Finding the share of S replaced by Se at which LaS (rock salt) reaches a set volume per atom

The task is to find the share of S replaced by Se at which LaS (rock salt) has a volume per atom of 26.72 Å³, to within 0.10 Å³. I use PET-OMAD-S in UPET for the runs. The available settings are 0, 25, 50, 75 and 100 %. I cannot run the calculation at any other value.

Starting at 50 %, I get 25.78 Å³. That is too low, and one run does not tell me which way to go, so I make a second run at 0 %. It gives 24.70 Å³.

From the last two runs, a linear estimate gives roughly 94 %. I use 100 %, as close as the settings allow, and get 27.27 Å³. Drawing a straight line through the last two points, I expect the target at about 79 %. The run at 75 %, the nearest setting, gives 26.75 Å³. The search is complete after four runs, as the result falls within the tolerance.